A screen of crystals of space group R-3m for a chosen formation energy

Target: a formation energy of -2.39 eV/atom, within 0.10 eV/atom, from a pool of 13 crystals of space group R-3m. Each run covers one candidate, using r2SCAN+D3(BJ) in the unnamed plane-wave code.

Known values of the mean nearest-neighbour distance, taken from earlier calculations, are given for all candidates in the table.

| candidate | mean nearest-neighbour distance (Å) |
|---|---|
| As2Te2S | 2.751 |
| Mg3Zn2O5 | 2.097 |
| Bi8Te9 | 3.094 |
| Ga2TeSe2 | 2.586 |
| ScAgO2 | 2.078 |
| Bi8Se9 | 2.914 |
| LiScO2 | 1.846 |
| Al2TeSe2 | 2.558 |
| SnSb2O4 | 2.319 |
| ScAuO2 | 2.057 |
| Bi8S9 | 2.806 |
| Sn6SbAs3 | 2.914 |
| Sb2TeSe2 | 2.873 |

Among crystals of space group R-3m, a larger mean nearest-neighbour distance has mostly gone with a higher formation energy in earlier results, and the search uses this as a guide.

First up is Al2TeSe2: -0.73 eV/atom.

With the result too high, we turn to ScAuO2, which has a smaller mean nearest-neighbour distance (2.057 Å). Result: -2.45 eV/atom.

The search is therefore over: this crystal meets -2.39 eV/atom.